## Selection from crystals of space group P2/m by formation energy

A crystal with a formation energy of −0.161 eV/atom, within 0.020 eV/atom, was sought among 13 crystals of space group P2/m. The formation energy was calculated for one candidate after another with rVV10 in the unnamed plane-wave code.

Earlier calculations have already provided the volume per atom of every candidate. These values are listed here:

```
candidate	volume per atom (Å³)
PtSnS4	21.302
NbPt3Se4S4	21.175
VSnTe4	30.154
VSnSe4	24.163
TiPtSe2S2	21.351
VSnS4	20.867
HfPtSe4	24.121
PtWSe2S2	21.334
BiSbTe3	35.201
As4Te4SeS	27.381
Hf3TaSe6S2	24.174
HfMoTe2Se2	25.856
TaPtTe4	28.629
```

In the search, use was made of earlier results for crystals of space group P2/m, which show that a higher formation energy is mostly found together with a larger volume per atom.

The first candidate taken was PtWSe2S2, and its formation energy came out as −0.298 eV/atom. To bring the result up, HfPtSe4 was taken next, as its volume per atom of 24.121 Å³ is larger. It gave −0.735 eV/atom. The result for HfPtSe4 moved away from the target, against the rule of thumb, so the volume per atom is not all that counts. The search was continued. To bring the result up, VSnTe4 was taken next, as its volume per atom of 30.154 Å³ is larger. It gave −0.159 eV/atom. This crystal is therefore the one that was looked for, and the search was ended there.